## Finding the share of Ga replaced by Al that gives GaN (zinc blende) a target Debye temperature

The aim is to find the share of Ga replaced by Al at which GaN (zinc blende) has a Debye temperature of 670.5 K (tolerance 20.0 K). Calculations were run with PET-OMat-S in UPET 0.3.1. The available settings are limited to 0, 25, 50, 75 and 100 %.

A first calculation at 100 % returns 938.6 K. The first run used a setting at one end of the available range, and its value was too high. Only settings on one side therefore remain, and the next is 50 %, which gives 736.1 K.

A straight line through the last two runs reaches the target at about 34 %. The nearest available setting is 25 %, which gives 668.6 K. That lies close enough to 670.5 K, and the search stops after three runs.